The aim is a crystal with a formation energy of -3.124 eV/atom, within 0.100 eV/atom, chosen from 11 crystals of three elements. Candidates are calculated one by one with SevenNet-l3i5 in SevenNet 0.13.0.

Here is the mean nearest-neighbour distance of each candidate, as found in earlier calculations.

```
candidate  structure  mean nearest-neighbour distance (Å)
Al2AsP          P3m1                                 2.41
LuPO4       I4_1/amd                                 1.67
ScIn3N4           Cm                                 2.15
Zn2HgO3           Cm                                 2.03
HfTi3Si8        C222                                 2.57
Al4CuRh       P4/mmm                                 2.54
CoNiB2        P2_1/m                                 1.96
Ti3TaCo8         R3m                                 2.48
LiTaO3           R3c                                 1.96
Ti3SiO4         Imm2                                 2.10
Si2GeO6         C222                                 1.64
```

Earlier results tell me that, for crystals of three elements, the formation energy mostly follows the mean nearest-neighbour distance. This guides which candidate I try next.

For LiTaO3, the first candidate, I find -2.710 eV/atom. That is too high, so I turn to a crystal with a smaller mean nearest-neighbour distance: LuPO4, at 1.67 Å. It gives -3.061 eV/atom. That is within the tolerance, so this is the crystal I was looking for.